For ZnSiN2 (Pna2_1), we search for the share of Zn replaced by Mg that yields a lattice parameter a of 5.299 Å within 0.002 Å, running MACE-MPA-0 calculations in MACE. Runs are available at 0, 25, 50, 75 and 100 % and at no other settings.

At 100 %, the first calculation yields 5.335 Å.

With the first run at the edge of the range and its value too high, every remaining candidate lies on one side. The search turns to 50 % and obtains 5.300 Å. This is within the tolerance of the target value, so the search ends.